Setting the density of Na2CrInO4 (C2/m) by biaxial strain in the (001) plane

At which biaxial strain in the (001) plane does the density of Na2CrInO4 (C2/m) come to 4.789 g/cm³, within 0.010 g/cm³? Calculations with PBE in VASP answer this. Only the settings -1.5, -0.75, 0, +0.75 and +1.5 % can be run.

At +0.75 %, the first result is 4.838 g/cm³.

Value so far: too high. Known behaviour: stretching a crystal usually lowers its density. Next setting: +1.5 %, result 4.785 g/cm³.

The result meets the target of 4.789 g/cm³ within tolerance. The search ends after two runs.